Calculations with PBEsol, run in the unnamed plane-wave code, are used to find the biaxial strain in the (11-20) plane that brings the volume per atom of Ti4HgPbC2 (P-6m2) to 14.999 Å³, allowing 0.020 Å³ either way. The choice is limited, as the calculations can be carried out only at -1, -0.5, 0, +0.5 and +1 %.

Starting at 0 %, we obtain 14.774 Å³. Because stretching a crystal usually gives it more volume, a value that is too low points towards +0.5 %. Running that setting yields 14.884 Å³. A straight line through the last two runs reaches the target at about +1.02 %. The nearest available setting is +1 %, which gives 14.997 Å³. That is within the tolerance, so the search stops here.

Below, the runs are listed one by one, in the same order as they were performed.

```
strain (%),volume per atom (Å³)
0,14.774
0.5,14.884
1,14.997
```